Among 9 films that contain selenium, one with an ionisation energy of 5.41 eV, within 0.05 eV, is sought. Calculations use PBEsol in VASP 6.6.1, one candidate per run. The candidates and their mean nearest-neighbour distances, from earlier calculations:

| candidate | crystal structure | film | mean nearest-neighbour distance (Å) |
|---|---|---|---|
| Hg3Te2Se(100) | I-4m2 | 6.8 Å | 2.71 |
| CdSeO4(100) | Pmn2_1 | 6.6 Å | 1.76 |
| Hg2SeS(110) | – | 9 Å, S at the surface | 2.53 |
| Cd2TeSe(100) | P4/nmm | 8.3 Å | 2.63 |
| ZnCdSe2(010) | Cm | 8.3 Å | 2.45 |
| Cd5Se2S3(010) | Cm | 6.3 Å | 2.50 |
| Mg2SeS(100) | Pmmn | 5.6 Å | 2.56 |
| Na2CdSnSe4(010) | C2/m | 6.0 Å | 2.65 |
| ZnCd2SeS2(010) | Imm2 | 12.1 Å | 2.39 |

Earlier results for films that contain selenium mostly pair a larger mean nearest-neighbour distance with a lower ionisation energy. The next candidate is chosen on that basis. Starting with Cd5Se2S3(010), the calculated ionisation energy is 5.76 eV. Mg2SeS(100) follows, chosen for its larger mean nearest-neighbour distance of 2.56 Å. Result: 4.66 eV. A straight line through the last two results puts the target at a mean nearest-neighbour distance of about 2.52 Å. Closest among those left is Hg2SeS(110) (2.53 Å), which gives 5.52 eV. The search rule, applied to the data collected, narrows the required mean nearest-neighbour distance to between 2.53 Å and 2.56 Å. None of the candidates still untested lies inside these limits. Hg2SeS(110) came closest, with 5.52 eV. The search is therefore stopped without a crystal that meets the target of 5.41 eV.